**Elastic constant C44 across a set of crystals of three elements**

Which of 9 crystals of three elements has an elastic constant C44 of 18.55 GPa, within 2.00 GPa? The elastic constant C44 is calculated with PET-MAD-S 1.6 in UPET 0.3.1, one candidate at a time. Earlier calculations give the mean nearest-neighbour distance for every candidate, as shown in the following table.

```
candidate  structure  mean nearest-neighbour distance (Å)
TiAl2Pt         P3m1                                2.675
Zn3CdSe4       P-43m                                2.487
W3MoO12       P4/mmm                                1.895
Ti2AlCu         P3m1                                2.670
Ta3Al3C5    P6_3/mmc                                2.078
Be5TeS4        I-4m2                                2.154
HgPbSe2       P4/mmm                                2.989
GaIn6Sb7         R3m                                2.792
GaAgSe2        I-42d                                2.481
```

For crystals of three elements, earlier results indicate that the elastic constant C44 is mostly lower where the mean nearest-neighbour distance is larger. The choice of candidates follows this.

For the first candidate, GaAgSe2, the elastic constant C44 comes out as 22.04 GPa. This lies above the target. With its larger mean nearest-neighbour distance of 2.487 Å, Zn3CdSe4 is calculated next and gives 33.80 GPa. The result for Zn3CdSe4 moved away from the target, against the rule of thumb, so the mean nearest-neighbour distance is not all that counts. The search continues. Being above the target, this calls for a larger mean nearest-neighbour distance. Ti2AlCu, at 2.670 Å, gives 43.49 GPa. Ti2AlCu does not follow the expected trend: its result moved away from the target. Other factors besides the mean nearest-neighbour distance matter, and further candidates are calculated. Being above the target, this calls for a larger mean nearest-neighbour distance. HgPbSe2, at 2.989 Å, gives 18.12 GPa. This result lies within the tolerance, so this crystal is the one looked for.